Which of 9 films that contain selenium has an electron affinity of 4.11 eV, to within 0.03 eV? To answer this, the electron affinity is calculated with PBE+D3 in GPAW for one candidate at a time. Prior to these calculations, all structures were relaxed with PBE. The band gap of each candidate is known from earlier calculations and is listed below.

| candidate | crystal structure | film | band gap (eV) |
|---|---|---|---|
| Zn2TeSe(11-20) | P3m1 | 8.4 Å | 1.852 |
| InCuSe2(110) | I-42d | 6.2 Å | 0.869 |
| BaSeS(010) | Cc | 7.4 Å | 1.069 |
| MgZnSe2(11-20) | P3m1 | 8.3 Å | 2.358 |
| Cd2TeSe(11-20) | P3m1 | 4.5 Å | 2.136 |
| CdHgTeSe(11-20) | P3m1 | 11.4 Å | 0.871 |
| Si2SeO3(001) | – | 7 Å, Se at the surface | 2.407 |
| Zn2SeS(10-10) | P6_3mc | 10.3 Å | 1.399 |
| CuAgGeSe3(010) | Cm | 8.2 Å | 0.565 |

The choice is guided by a trend in earlier results for films that contain selenium: those with a larger band gap mostly show a smaller electron affinity.

BaSeS(010) is calculated first and gives 2.71 eV. This result is too low, so a crystal with a smaller band gap is taken next: CuAgGeSe3(010), with a band gap of 0.565 eV. It gives 4.53 eV. The last two results, joined by a straight line, point to a band gap of about 0.681 eV. This is best matched among the remaining candidates by InCuSe2(110) (0.869 eV), for which the value is 4.09 eV. Accordingly, this is the crystal that was looked for, and no further candidates need be examined.